The question here is which biaxial strain in the (10-10) plane sets the mean nearest-neighbour distance of Ru (hcp) to 2.6865 Å, within 0.0020 Å, and we answer it with EAM calculations in LAMMPS 22 Jul 2025. Calculations are possible at 0, +0.75, +1.5 and +2.25 % and at no intermediate or further settings.

The first run, at +2.25 %, gives 2.6984 Å. The current result is too high. It is known that stretching a crystal usually moves its atoms apart. The search accordingly steps to +0.75 %, where the value becomes 2.6691 Å. The last two runs, joined by a straight line, point to about +1.64 %. At +1.5 %, the nearest available setting, the result is 2.6861 Å. The result meets the target within the tolerance, and the search stops after three runs.